Sheets that contain bismuth screened for a target electron affinity

Which of 9 sheets that contain bismuth has an electron affinity of 4.2 eV, within 0.1 eV? To answer this, the electron affinity was calculated for one candidate at a time with PBE0@PBE in GPAW. Structural relaxation had been carried out separately with PBE+D3(BJ), prior to the calculations reported here.

Each candidate's band gap has been obtained in earlier calculations. The values are summarised in the following table.

| candidate | form | band gap (eV) |
|---|---|---|
| Bi4Se3S3 | 2 layers | 1.603 |
| BiSbTe2S | single layer | 1.772 |
| BiSbI6 | 2 layers | 3.378 |
| Bi2TeSe2 | single layer | 2.310 |
| Bi4Te2Se3S | 2 layers | 1.203 |
| BiSbTeSe2 | turned 180°, Se over Sb | 1.511 |
| Bi3SbTe6 | single layer | 1.958 |
| BiSbBr6 | 2 layers | 3.916 |
| Bi2Te2Se | 3 layers | 1.013 |

Among sheets that contain bismuth, a larger band gap has mostly gone with a smaller electron affinity in earlier results, and the choice of candidates follows this trend.

First in line is Bi2Te2Se, yielding 4.4 eV.

The value lies above the target. The search therefore moves to BiSbTeSe2, whose band gap of 1.511 eV is larger, and obtains 4.2 eV.

The search thus ends with this crystal, which meets the target within the tolerance.